The in-plane stress of RbCl (rock salt) should reach -1.7 GPa within 0.1 GPa. The biaxial strain in the (001) plane is varied to find the point. Method: PBEsol, program: VASP. The choice is limited to -3, -1.5, +1.5 and +3 %. Runs at other settings are not possible.

At -1.5 %, the first calculation gives -0.7 GPa. The value so far is too high. It is known that more stretching needs more tensile stress. So the next setting is -3 %. It gives -1.6 GPa. This is close enough. The search is complete after two runs.